The pressure required for LiCl (rock salt) to have a mean nearest-neighbour distance of 2.481 Å, within a tolerance of 0.006 Å, is found through a series of CHGNet 0.3.0 calculations in the chgnet package. Calculations are available only at the settings 0, 1.5, 3, 4.5 and 6 GPa.

Starting at 4.5 GPa, the calculation returns 2.492 Å. Physical reasoning fixes the next step. The present value is too high, and pressure usually brings the atoms closer together, so the search continues with 6 GPa, giving 2.464 Å. Between the neighbouring settings 4.5 GPa and 6 GPa the result passes the target of 2.481 Å, yet neither value is within the tolerance. The best available approximation is 4.5 GPa, which gives 2.492 Å. Linear interpolation places the target at roughly 5.1 GPa.